Question: at which share of Te replaced by Se does the lattice parameter c of SnPbTe2 (P4/mmm) reach 6.4996 Å, within 0.0200 Å? Calculations with PET-OMat-S in UPET are used to answer it. Only the following settings can be checked: 0, 25, 50, 75 and 100 %.

The first run, at 50 %, gives 6.3298 Å. That is too low, and one run does not show which way to go. A second run at 100 % gives 6.1432 Å. From the last two points, a linear estimate places the target at about 5 %. The run at 0 %, the closest setting, returns 6.4967 Å. That is within tolerance of the target, so the search stops here.